Search for the strain along [010] under uniaxial stress that gives Sb2Se3 (Pnma) a target band gap

The question is at which strain along [010] under uniaxial stress the band gap of Sb2Se3 (Pnma) reaches 1.140 eV, within 0.010 eV. Calculations with HSE06@PBE in GPAW 26.7.0 answer it. Each crystal structure was first relaxed with PBE+D3(BJ). The present values were calculated afterwards. No runs can be made at settings other than -3, -2, -1 and 0 %.

The first run is made at 0 %. It gives 1.245 eV. The first run used a setting at one end of the range. Its result was too high. Only settings on one side now remain. The next run uses −1 %. It gives 1.134 eV. This lies within the tolerance. The search ends after two runs.